ZrSO (P4/nmm): the thickness of a film with (100) faces for a given electron affinity

At which thickness of a film with (100) faces does the electron affinity of ZrSO (P4/nmm) reach 3.755 eV, within 0.030 eV? Calculations with PBEsol0 in the unnamed plane-wave code answer this. Before these calculations, all crystal structures had been relaxed with PBE. The available settings are limited to 3.6, 9, 14.4 and 19.9 Å.

The search starts at 9 Å. The result is 3.850 eV.

The result is too high, and one run cannot show the direction. So the next run is at 14.4 Å, which gives 4.165 eV.

That moved away from the target. So the search turns to the other side, at 3.6 Å, which gives 3.745 eV.

This matches the target of 3.755 eV within the tolerance. The search stops here.